At which biaxial strain in the (100) plane does the volume per atom of TiRuO4 (P-42_1m) come to 10.066 Å³, within a tolerance of 0.005 Å³? To answer this, a series of LDA calculations was run in SIESTA 5.4.2. Calculations are available only at -1, -0.5, 0, +0.5 and +1 %, so the answer can be given only in terms of these settings.

The search begins at 0 %, where the calculation yields 10.125 Å³.

The present value is too high. Given that stretching a crystal usually gives it more volume, the appropriate step is towards -0.5 %, and the run at that setting returned 10.098 Å³.

The last two runs, joined by a straight line, suggest that the target lies at about -1.09 %. The next run therefore uses -1 %, the nearest setting available, and gives 10.067 Å³.

Since this agrees with the target of 10.066 Å³ within the tolerance, no further runs are needed.